For RbMnCuS2 (I-4m2), I determine with PBE calculations in SIESTA 5.4.2 the biaxial strain in the (001) plane at which the maximum atomic spin moment comes to 4.22 μB within 0.01 μB. Only the settings -4.5, -3, -1.5 and 0 % could be computed, so the answer has to be chosen from among them.

A first calculation at -4.5 % results in 4.13 μB. My first result, obtained at one limit of the settings, was below the target. With only one direction left to explore, I ran -3 % next and obtained 4.16 μB. Following a straight line through the last two runs, the target should lie near 0.0 %. The nearest available setting, 0 %, gives 4.22 μB. The result agrees with 4.22 μB within the tolerance, which concluded the search. In total I made three runs.